Biaxial strain in the (001) plane needed for the target volume per atom of TaNbP2 (Imm2)

This report tracks a search for the biaxial strain in the (001) plane that brings the volume per atom of TaNbP2 (Imm2) to 15.521 Å³ within 0.030 Å³, using PET-MAD-S 1.6 in UPET 0.3.1. At present, runs can be done only at -2, -1, 0, +1 and +2 %.

The first run, at 0 %, gives 15.849 Å³. The value so far is too high. Since stretching a crystal usually gives it more volume, the next run used -1 %, which gave 15.680 Å³.

A linear estimate from the last two runs puts the target near -1.9 %. We run at -2 %, the closest available setting, and get 15.502 Å³. The target, 15.521 Å³, is met within tolerance. Search complete.